We search 10 crystals that contain tin for a band gap of 1.4 eV, with a tolerance of 0.1 eV, calculating one candidate at a time with G0W0@PBEsol in VASP. Before these calculations, all structures were relaxed using rev-vdW-DF2.

Each candidate is listed below together with its mean atomic mass, which is known in advance.

| candidate | mean atomic mass (u) |
|---|---|
| SnSe (Pnma) | 98.84 |
| SnS (Pnma) | 75.38 |
| PtSnS4 (P3m1) | 73.67 |
| MgSnS2 (P4mm) | 51.78 |
| Ge3SnS4 (Pm) | 58.10 |
| Sn4Te2SeS (Pm) | 105.13 |
| GeSnO2 (P4mm) | 55.83 |
| CdSn3O4 (Cm) | 66.57 |
| SnPbSeS (Pm) | 109.24 |
| Sn2AsF (Pmn2_1) | 82.83 |

To guide the choice, we rely on earlier results for crystals that contain tin: where the mean atomic mass is higher, the band gap is mostly smaller.

The search begins with Ge3SnS4, for which the result is 1.2 eV. To bring the value up, we pick a crystal with a lower mean atomic mass: MgSnS2, at 51.78 u. This gives 1.3 eV. That is within the tolerance, so the search ends here after two runs.